### Which of the crystals of space group Pmm2 has the longitudinal speed of sound we want

Here the search runs over 12 crystals of space group Pmm2: the aim is a longitudinal speed of sound of 5.9 km/s, within 0.1 km/s, and each candidate is calculated on its own with MACE-MPA-0 in MACE. The mean atomic mass of each candidate is already known, and is listed below.

```
candidate      mean atomic mass (u)
NiPdSiGe                         66
Fe3CoNi5Pd3                      70
TaWCN                            98
MnFe2Ni6Pt3                      92
TiSi2Ge4SnO16                    32
MnFeNi6                          58
MgZn2HgSe4                       84
Zn2Cd2Te2SeS                     90
InCuAgAu                        121
TaVN2                            65
NbCrSiC                          46
FeCo2Ni4Ag                       65
```

The choice is guided by what earlier results show for crystals of space group Pmm2: those with a higher mean atomic mass mostly have a lower longitudinal speed of sound. The first candidate is TiSi2Ge4SnO16, with a longitudinal speed of sound of 8.4 km/s. That is too high, so the next candidate should have a higher mean atomic mass: NiPdSiGe, with 66 u. It gives 4.7 km/s. Joining the last two results with a straight line gives a mean atomic mass of about 55 u for the target, and among the remaining crystals MnFeNi6 (58 u) lies nearest. Its result is 5.9 km/s. This is the crystal being sought, so the search ends here.